# Required biaxial strain in the (001) plane for a target volume per atom in ZrTiSi2 (Pmn2_1)

The volume per atom of ZrTiSi2 (Pmn2_1) depends on the biaxial strain in the (001) plane. Target: 16.26 Å³, tolerance 0.04 Å³. Each run is a PBE calculation in VASP. The run grid is fixed at -2.4, -1.6, -0.8 and 0 %. Points between these settings cannot be run.

We begin at 0 % and get 16.35 Å³. Current result: too high. From physics, stretching a crystal usually gives it more volume. So the search moves to -0.8 %. Result: 16.16 Å³. No available setting hits the target. 16.26 Å³ lies between the results of the adjacent settings -0.8 % and 0 %, and both are outside the tolerance. The nearer one is 0 %, at 16.35 Å³. A linear estimate places the target at about -0.38 %.